Finding the pressure at which the volume per atom of YGa2N3 (Cm) is 13.12 Å³, within 0.03 Å³, took several PBEsol calculations in VASP, which I describe below. I should add that I can only run the calculations at 0, 2.5, 5 and 7.5 GPa and at nothing in between.

At 0 GPa, the first calculation came out at 13.37 Å³. The value so far was too high, and since pressure lowers the volume per atom, the next setting had to lie on the side that corrects this. I chose 5 GPa, which gave 12.92 Å³. From a linear estimate based on the last two runs, the target should lie near 2.8 GPa, so I went to the nearest available setting, 2.5 GPa, and got 13.14 Å³. Since this lies within the tolerance, the search was complete after three runs.